## Screening crystals of space group P3m1 that contain platinum for a target value of bulk modulus

The task is to find one of 8 crystals of space group P3m1 that contain platinum whose bulk modulus is 170 GPa, within 5 GPa. The bulk modulus is obtained from calculations with r2SCAN in the unnamed code, made for a single candidate at a time.

The formation energy of each candidate is already known from earlier calculations and is listed in the following table.

| candidate | formation energy (eV/atom) |
|---|---|
| AlCuPt2 | −0.3569 |
| AlCuPt | −0.3701 |
| AgPt2Ru | 0.1726 |
| Al3CuPt | −0.6628 |
| TiAl2Pt | −0.4536 |
| Al2CuPt | −0.2879 |
| CuPtIrRu | 0.0603 |
| Pt2RhIr | 0.0354 |

The candidates are chosen with a rule drawn from earlier results for crystals of space group P3m1 that contain platinum, in which those with a higher formation energy have mostly shown a higher bulk modulus. The search starts with AlCuPt2, and the result is 197 GPa. This is too high, so a crystal with a lower formation energy comes next: TiAl2Pt, whose formation energy is −0.4536 eV/atom. It gives 136 GPa. A linear estimate through the last two points gives a formation energy of about −0.3997 eV/atom for the target. The remaining candidate closest to this is AlCuPt, with −0.3701 eV/atom, and the calculation gives 167 GPa. That agrees with 170 GPa within the tolerance, so this crystal is the one we were looking for.